Tuning the shortest interatomic distance of Cu3N (Pm-3m) by isotropic strain

For Cu3N (Pm-3m), the shortest interatomic distance should reach 1.865 Å, give or take 0.003 Å. The setting varied is the isotropic strain, and each run uses PBE in the unnamed code. Runs are available only at the following settings: -3, -2.4, -1.8 and 0 %.

The first run, at 0 %, gives 1.913 Å. So far the result is too high. It is known that stretching the lattice lengthens the bonds, which points the search toward -2.4 %. That run gives 1.867 Å. That is within the tolerance, so the search ends here.